## Search among films with (100) faces for a specified net spin moment per atom

The aim is to find which of 10 films with (100) faces has a net spin moment per atom of 1.11 μB, to within 0.05 μB. The net spin moment per atom is calculated for one candidate at a time with r2SCAN+rVV10 in the unnamed code. Prior to these calculations, all structures had been relaxed using PBEsol. The density of states near the Fermi level of each candidate is known from earlier calculations and is listed below.

```
candidate      crystal structure                     film  DOS within 0.2 eV of the Fermi level (states/eV per atom)
LaFeSi(100)               P4/nmm                    4.0 Å                                                      0.463
CoNiRu(100)               P2_1/m                    8.7 Å                                                      1.120
Co4Pd3(100)                    –  10 Å, Pd at the surface                                                      0.819
FeMoSi2(100)                P2_1                    9.3 Å                                                      0.561
VO2(100)                P4_2/mnm                    4.5 Å                                                      0.334
CaCo2P2(100)              I4/mmm                    7.6 Å                                                      0.480
TiNbO4(100)                I-4m2                    5.9 Å                                                      0.248
ThFe2SiC(100)               Cmcm                    5.8 Å                                                      0.749
LaMnAs(100)               P4/nmm                    8.0 Å                                                      0.770
Co4Pd2Pt(100)                  –  10 Å, Pt at the surface                                                      0.831
```

In earlier work on films with (100) faces, those with a higher density of states near the Fermi level were mostly found to have a larger net spin moment per atom. Candidates are picked with this in mind.

A first calculation, for TiNbO4(100), returns 0.04 μB. This is too low, so a crystal with a higher density of states near the Fermi level comes next: Co4Pd2Pt(100), whose density of states near the Fermi level is 0.831 states/eV per atom. It gives 1.27 μB. A straight line through the two most recent results gives an estimated density of states near the Fermi level of 0.755 states/eV per atom for the target. ThFe2SiC(100), whose density of states near the Fermi level of 0.749 states/eV per atom is the nearest available, gives 0.60 μB. Drawing a straight line through the two latest results gives a density of states near the Fermi level of about 0.811 states/eV per atom. Co4Pd3(100), with 0.819 states/eV per atom, is the nearest of those remaining and gives 1.25 μB. Linear estimate from the last two results: density of states near the Fermi level about 0.804 states/eV per atom. Closest remaining candidate: LaMnAs(100), at 0.770 states/eV per atom. Result: 0.77 μB. The search ends without a match. Judging by the results so far and the rule used to guide the search, the sought crystal should have a density of states near the Fermi level between 0.770 states/eV per atom and 0.819 states/eV per atom, yet none of the untried candidates falls within that range. The closest result was that of Co4Pd3(100), at 1.25 μB.